Target: a minimum direct gap of 0.5 eV, with a tolerance of 0.1 eV, from a pool of 11 crystals that contain indium. We calculate candidates one by one with PBE+D3 in CP2K. For each candidate, the volume per atom is already known from earlier calculations, as listed here.

| candidate | structure | volume per atom (Å³) |
|---|---|---|
| GaInO3 | P6_3/mmc | 12.0 |
| InAgCl4 | C2/m | 25.4 |
| GaInO3 | Cm | 12.5 |
| InP | zinc blende | 26.2 |
| GaInSe2 | P6_3mc | 27.6 |
| AlGaIn2N4 | I-4 | 13.3 |
| Ba2In2O5 | Ima2 | 17.8 |
| In2SeS | R3m | 28.3 |
| Al2InP2N | I-4m2 | 17.8 |
| Ga2InP3 | P3m1 | 22.4 |
| GaInBP3 | P3m1 | 19.2 |

We can use what is known for crystals that contain indium. In earlier results, those with a larger volume per atom mostly had a smaller minimum direct gap, so that is how we pick.

First up is Ba2In2O5, which gives 0.8 eV. Too high. We move to a larger volume per atom and take Ga2InP3, with 22.4 Å³, which gives 0.8 eV. Too high, which points to a larger volume per atom. InP, at 26.2 Å³, gives 0.5 eV. That matches the target 0.5 eV within the tolerance, so this is the crystal we wanted.